Which thickness of a film with (10-10) faces gives NaLi2H3 (P-3m1) the wanted minimum direct gap

At which thickness of a film with (10-10) faces does NaLi2H3 (P-3m1) have a minimum direct gap of 2.758 eV, within 0.020 eV? The calculations below, done with LDA in SIESTA 5.4.2, answer this. Before these calculations, the structures were relaxed with PBEsol, a different method. The setup allows runs at 5.3, 7.9, 10.5 and 13.1 Å and at no other settings.

At 7.9 Å, the first run gives 2.841 eV.

Too high. One point does not tell which way to move, so the next run is at 10.5 Å and gives 2.763 eV. The target is met at 10.5 Å, with 2.763 eV, after two runs in total.